## Looking for the share of N replaced by H that gives Ti2NbVN4 (Pmmm) the wanted lattice parameter b

This search looks for the share of N replaced by H that brings the lattice parameter b of Ti2NbVN4 (Pmmm) to 4.2360 Å (tolerance 0.0030 Å). Calculations use PBEsol in Quantum ESPRESSO 7.5. The available settings are limited to 0, 6.25, 12.5 and 25 %, and the answer must be sought among these.

The first run, at 25 %, gives 4.1767 Å. Since the first run already used an extreme setting and its value was too low, the search can only move one way. 12.5 % is next and gives 4.1847 Å. Good direction, too small a step. Going further to 6.25 % gives 4.2109 Å. From a straight line through the two latest results, the target should be near 0.3 %. At 0 %, the closest option, the result is 4.2342 Å. That matches 4.2360 Å within the tolerance. Search finished.

For the record, every run described so far is listed below in the order it was done.

```
share replaced (%),b (Å)
25,4.1767
12.5,4.1847
6.25,4.2109
0,4.2342
```